The task is to find, among 12 crystals that contain cadmium, one with an elastic constant C11 of 57.28 GPa, give or take 2.00 GPa. Each candidate is calculated in turn with PET-MAD-S 1.6+D3(BJ) in UPET 0.3.1. Each candidate's volume per atom is already known from past calculations. The table gathers them in one place.

```
candidate           structure  volume per atom (Å³)
Zn2Cd2SeS3                R3m                22.835
Zn2CdHgS4                P3m1                22.159
CdPtBr6                  R-3m                35.466
Cd4Hg2TeS5               P3m1                26.576
ZnCd4Te3Se2               R3m                30.680
AlCd2AgS4               I-42m                22.850
NaCdF3       cubic perovskite                16.230
ZnCd2Cl6                P-3m1                23.457
Cd3Hg2Te5                 R3m                34.651
AlCd2AgTe4              I-42m                32.255
CdTe              zinc blende                34.511
Zn3CdSeS3                P3m1                21.365
```

Past calculations on crystals that contain cadmium point to a trend. A larger volume per atom mostly comes with a lower elastic constant C11. This guides the choice of candidates.

The first calculation is for ZnCd2Cl6. It yields 62.07 GPa.

This is above the target. A candidate with a larger volume per atom should help, and Cd4Hg2TeS5 has one, at 26.576 Å³. Its result is 80.36 GPa.

The guide misleads here. The result for Cd4Hg2TeS5 moved away from the target, showing that the volume per atom is not everything. We keep going. With the result above the target, we try ZnCd4Te3Se2, whose volume per atom of 30.680 Å³ is larger. Its result is 69.09 GPa.

A linear estimate from the last two results points to a volume per atom near 34.981 Å³. The closest remaining candidate is Cd3Hg2Te5, with 34.651 Å³. Its result is 58.25 GPa.

It lies within the tolerance, so this is the crystal that was sought. The search took four runs.